This search goes through 8 crystals of space group R-3 looking for a net spin moment per atom of 0.183 μB within 0.020 μB. The net spin moment per atom of each candidate comes from a separate r2SCAN calculation in GPAW.

The table below lists the mean nearest-neighbour distance of each candidate, taken from earlier calculations.

```
candidate,mean nearest-neighbour distance (Å)
NaY2FeO6,1.97
CuSnO3,2.04
MnSnO3,2.06
NaSc2FeO6,1.94
NiSnO3,2.03
TiCoO3,1.91
MnZnC2O6,1.46
MgMn4S6,2.45
```

Previous results for crystals of space group R-3 show net spin moment per atom mostly decreasing as mean nearest-neighbour distance increases, so the candidates are chosen with that in mind.

1. The first candidate is MnZnC2O6, and its net spin moment per atom comes out at 0.500 μB.
2. Too high, so we pick a candidate with a larger mean nearest-neighbour distance. TiCoO3 has 1.91 Å and gives 0.600 μB.
3. The rule of thumb did not hold for TiCoO3, whose result moved away from the target. So mean nearest-neighbour distance alone does not decide it. We need to come down, so we try MgMn4S6, whose mean nearest-neighbour distance of 2.45 Å is larger. The calculation gives 0.173 μB.

This is the crystal we were looking for, and the search ends here.